Sought here is a crystal among 11 crystals that contain ruthenium with an elastic constant C12 of 152.82 GPa, within 2.00 GPa. Values come from PET-OMat-S in UPET 0.3.1, one candidate at a time.

Each candidate's formation energy, known from earlier calculations, is shown in the table.

| candidate | formation energy (eV/atom) |
|---|---|
| NiCuRu (I4mm) | 0.17 |
| ZrRu2Si2 (I4/mmm) | -0.77 |
| CoPtRuSi6 (I4mm) | -0.41 |
| AlAgRhRu (F-43m) | -0.04 |
| Ta3Nb4Ru7 (P4mm) | -0.24 |
| CoNiRuSi6 (I4mm) | -0.38 |
| AlGaCo2Cu2Ru2 (P4mm) | -0.01 |
| Sc4Al3Ru (Im-3m) | -0.50 |
| CoPdRu2 (P4/mmm) | 0.22 |
| Ti2Al3AgRu4 (P4mm) | -0.60 |
| AlCuRu (I4mm) | -0.18 |

Guiding the choice is a trend from earlier results for crystals that contain ruthenium: those with a higher formation energy mostly have a higher elastic constant C12.

1. First up: Ta3Nb4Ru7, with an elastic constant C12 of 146.75 GPa.
2. That is too low, so a crystal with a higher formation energy is next: AlCuRu, whose formation energy is -0.18 eV/atom. It gives 151.52 GPa.

The search ends here, after two runs: this crystal meets the target, 152.82 GPa.